Among 12 crystals that contain nickel, a crystal with a maximum zone-centre phonon frequency without LO shift of 510 cm⁻¹ within 6 cm⁻¹ is sought. The candidates are calculated one after another with MACE-MPA-0 in MACE.

Values of the mean nearest-neighbour distance are available from earlier calculations for all candidates and are collected in the table below.

| candidate | structure | mean nearest-neighbour distance (Å) |
|---|---|---|
| AlFeNiRu | F-43m | 2.554 |
| Ni7PtSi6Ge2 | Pm | 2.317 |
| Mn2GaTlNi4 | R-3m | 2.480 |
| Ni4SiGe3 | Cm | 2.404 |
| Ni4SiGe3 | R3 | 2.408 |
| Ti4NiRh5 | P4/mmm | 2.619 |
| CoNi2Pd | P3m1 | 2.503 |
| CoNiCu2 | Pmm2 | 2.489 |
| NiPdSn8 | C222 | 2.740 |
| NiRuSi4 | C2/m | 2.354 |
| Mn5NiO8 | R-3m | 2.016 |
| Ni3Pd2 | R-3m | 2.559 |

For crystals that contain nickel, it is known from earlier results that the maximum zone-centre phonon frequency without LO shift is mostly lower where the mean nearest-neighbour distance is larger. This relation served as a guide in the search. A value of 251 cm⁻¹ is found for the first candidate, CoNiCu2. This result is too low, so a crystal with a smaller mean nearest-neighbour distance is taken next: Mn5NiO8, with a mean nearest-neighbour distance of 2.016 Å. It gives 507 cm⁻¹. The target of 510 cm⁻¹ is reached within the tolerance, and the search was completed after two runs with this crystal.